For Cs2NaYCl6 (Fm-3m), the pressure is sought at which the volume per atom equals 29.23 Å³ to within 0.10 Å³. The runs use PBEsol in Quantum ESPRESSO 7.5. Calculations can be done at 0, 0.5, 1 and 1.5 GPa and at no other setting.

Starting at 1 GPa, the result is 29.00 Å³. It is known that pressure lowers the volume per atom. With the current value too low, the search continues at 0.5 GPa, which yields 29.57 Å³. The search ends without a setting within the tolerance. Between 0.5 GPa and 1 GPa, which are adjacent, the result crosses 29.23 Å³, and 1 GPa comes closest with 29.00 Å³. Interpolating linearly between them gives roughly 0.80 GPa.